**Tuning BaHg2As2 (I4/mmm) to a wanted transverse strain by varying the strain along [110] under uniaxial stress**

To find the strain along [110] under uniaxial stress that brings the transverse strain of BaHg2As2 (I4/mmm) to -0.4 % (within 0.1 %), I ran a series of PBEsol calculations with Quantum ESPRESSO. Only the following settings are available for the runs: -2.4, -1.2, +1.2 and +2.4 %.

A first calculation at -2.4 % comes out at 0.8 %. The value so far is too high. Since a crystal that is stretched in one direction usually shrinks across it, the next setting to try is -1.2 %, and that gives 0.4 %. A straight line through the last two runs reaches the target at about +1.2 %. The nearest available setting is +1.2 %, which gives -0.4 %. The result is within the tolerance around the target, which ends the search after three runs.